To find which of 8 crystals that contain scandium has a transverse speed of sound of 3.558 km/s within 0.100 km/s, I calculated the transverse speed of sound for one candidate at a time with PET-OMAD-S in UPET.

From earlier calculations we already know the volume per atom of each candidate:

\begin{tabular}{lr}
\hline
candidate & volume per atom (Å³) \\
\hline
Sc4InN5 (I4/m) & 11.4 \\
Lu3ScAu4Sn4 (P-43m) & 23.3 \\
ScPtSb (half-Heusler) & 21.0 \\
Sc2SeS (P4/mmm) & 18.3 \\
Sc6Al3GaN10 (Amm2) & 10.3 \\
Y2Sc2AlN5 (I4/mmm) & 12.1 \\
YScAlN3 (Cm) & 11.2 \\
ScPO4 (I4\_1/amd) & 10.5 \\
\hline
\end{tabular}

A rule of thumb from earlier work on crystals that contain scandium: where the volume per atom is larger, the transverse speed of sound is mostly lower. This guides the choice here.

The first candidate is ScPtSb, and its transverse speed of sound comes out at 2.359 km/s. The result is below the target, so I moved to a crystal with a smaller volume per atom, namely Sc2SeS (18.3 Å³). That gives 3.277 km/s. To bring the value up, the next candidate needs a smaller volume per atom. That is Y2Sc2AlN5, with 12.1 Å³, which gives 5.226 km/s. The search stops here with nothing found. Based on the runs so far and the rule used to pick candidates, the volume per atom of the crystal we are looking for has to be between 12.1 Å³ and 18.3 Å³. Of the candidates not yet tried, none lands inside that window. For reference, the best we saw was 3.277 km/s for Sc2SeS.